Runs with MACE-MPA-0 in MACE 0.3.16 determine at which share of Si replaced by Ge the shear modulus of Si2N2O (Cmc2_1) equals 61.19 GPa, within 2.00 GPa. Our setup supports runs at 0, 25, 50, 75 and 100 % only.

The search begins at 50 %, with a result of 69.01 GPa. The value lies above the target. A single run gives no direction, so we try 25 % next and obtain 79.86 GPa. The last two runs, joined by a straight line, point to roughly 68 %. At 75 %, the nearest available setting, the result is 61.91 GPa. That is within the tolerance, which ends the search after three runs.